Finding a wanted density of states near the Fermi level among films that contain zirconium

Target: a density of states near the Fermi level of 0.550 states/eV per atom, within 0.040 states/eV per atom. The candidates are 11 films that contain zirconium. Their density of states near the Fermi level is calculated one by one with PBEsol in Quantum ESPRESSO. Each candidate already has a calculated mean nearest-neighbour distance. The values are as follows.

\begin{tabular}{lrrr}
\hline
candidate & crystal structure & film & mean nearest-neighbour distance (Å) \\
\hline
ZrHf2Ti2N5(110) & I4/mmm & 8.8 Å & 2.10 \\
Zr3Al(111) & Cu3Au type & 10.0 Å & 2.97 \\
Zr3Hf(11-20) & P-6m2 & 7.9 Å & 3.00 \\
Zr2CN(11-20) & R-3m & 9.8 Å & 2.22 \\
Zr2Ag(001) & I4/mmm & 12.1 Å & 2.96 \\
Zr2GaSb(010) & Amm2 & 3.9 Å & 2.75 \\
Zr2HfCN2(10-10) & P-3m1 & 5.6 Å & 2.08 \\
Zr2Ir(101) & I4/mcm & 4.3 Å & 2.57 \\
ZrHfN2(100) & Pmmn & 7.9 Å & 2.15 \\
ZrTaC2(001) & – & 9 Å, Zr at the surface & 2.21 \\
Zr4AuP(101) & P4/mcc & 8.3 Å & 2.67 \\
\hline
\end{tabular}

Among films that contain zirconium, a larger mean nearest-neighbour distance mostly goes with a higher density of states near the Fermi level. Earlier results show this. The choice of candidate follows from it.

Zr2Ir(101) is calculated first. Its density of states near the Fermi level is 1.197 states/eV per atom. The result is too high. Next comes Zr2HfCN2(10-10), with a smaller mean nearest-neighbour distance of 2.08 Å. Its value is 0.561 states/eV per atom. That is the crystal looked for. No further candidates are needed.